The aim was to find the pressure at which the mean nearest-neighbour distance of TiPd4Ge (P-6m2) reached 2.536 Å, within 0.002 Å. This was answered with PBEsol calculations in GPAW 26.7.0. The set of settings was fixed in advance at 0, 3, 6 and 9 GPa, so runs could be made at these values only.

A first run at 0 GPa gave 2.558 Å. The value so far was too high. Since pressure usually brings the atoms closer together, the next run used 6 GPa, which gave 2.535 Å. The value lay within the tolerance, which ended the search.